At which strain along [110] under uniaxial stress does the product of resistivity and mean free path of LaC2 (I4/mmm) reach 12.32 ×10⁻¹⁶ Ω m², within 0.02 ×10⁻¹⁶ Ω m²? r2SCAN calculations in the unnamed plane-wave code answer this. The structures come from a prior relaxation with PBEsol. The set of possible settings consists of -1, 0, +1 and +2 % and nothing in between.

The search begins at 0 %, which gives 12.27 ×10⁻¹⁶ Ω m². Since the value is too low and the direction unknown, we add a run at -1 %. It returns 12.11 ×10⁻¹⁶ Ω m². The direction is wrong. At +2 %, on the other side, we obtain 12.62 ×10⁻¹⁶ Ω m². Between 0 % and +2 % the value crosses the target, so we pick +1 %. The result is 12.32 ×10⁻¹⁶ Ω m². The result meets the target 12.32 ×10⁻¹⁶ Ω m² within the tolerance, and we stop here after four runs.